At what biaxial strain in the (0001) plane does the in-plane stress of Ga3InSe4 (P3m1) reach 1.80 GPa, to within 0.20 GPa? This is answered with a series of PBE+D3(BJ) calculations in GPAW 26.7.0. Only the settings -2, -1, +1 and +2 % are available for runs in this workflow.

The search begins with a run at -2 %. The result is -2.19 GPa.

At this point the result is too low. It is known that more stretching needs more tensile stress, so the search moves to +1 %, obtaining 0.97 GPa.

The last two runs, joined by a straight line, point to about +1.8 %. Running at the nearest available setting, +2 %, gives 1.85 GPa.

The result is close enough to 1.80 GPa, and the search stops here after three runs.